Among 9 crystals that contain beryllium, the aim is to find one with a minimum direct gap of 6.220 eV, within 0.100 eV, by calculating the minimum direct gap with optB88-vdW in SIESTA for one candidate after another.

The mean nearest-neighbour distance of each candidate is known from earlier calculations and is listed below.

| candidate | structure | mean nearest-neighbour distance (Å) |
|---|---|---|
| Li2BeSiO4 | Pc | 1.731 |
| ZnBeS2 | P3m1 | 2.182 |
| ZnBeTeSe | P3m1 | 2.360 |
| La2BeP2Te | P-6m2 | 2.521 |
| Be2CdHgS4 | P3m1 | 2.264 |
| ZnBeO2 | Pmn2_1 | 1.735 |
| ZnBeO2 | P3m1 | 1.733 |
| ZnBeSe2 | P3m1 | 2.312 |
| BeAu4O6 | R-3m | 1.976 |

For crystals that contain beryllium, earlier results indicate that the minimum direct gap is mostly smaller where the mean nearest-neighbour distance is larger. The search uses this as a guide.

The first candidate is Be2CdHgS4, and its minimum direct gap comes out as 0.722 eV. That is too low, so a crystal with a smaller mean nearest-neighbour distance comes next: Li2BeSiO4, whose mean nearest-neighbour distance is 1.731 Å. It gives 6.276 eV. The crystal thus meets the target within the tolerance, and the search ended.